# How the density of InAlN2 (P3m1) responds to pressure

We seek the pressure for which the density of InAlN2 (P3m1) equals 5.430 g/cm³ within 0.010 g/cm³. The calculations are done with PET-OMat-S using UPET 0.3.1. The set of possible settings was limited to 0, 1.5, 3, 4.5 and 6 GPa.

A first calculation at 4.5 GPa returns 5.475 g/cm³. The result so far is too high. It is known that pressure raises the density. The next run therefore uses 1.5 GPa. It gives 5.374 g/cm³.

Fitting a straight line to the last two runs points to about 3.2 GPa. We take 3 GPa as the nearest option. The result is 5.425 g/cm³. The result falls within the tolerance. In total, the search took three runs.

The runs described above are summarised here in the order in which they were performed.

| pressure (GPa) | density (g/cm³) |
|---|---|
| 4.5 | 5.475 |
| 1.5 | 5.374 |
| 3 | 5.425 |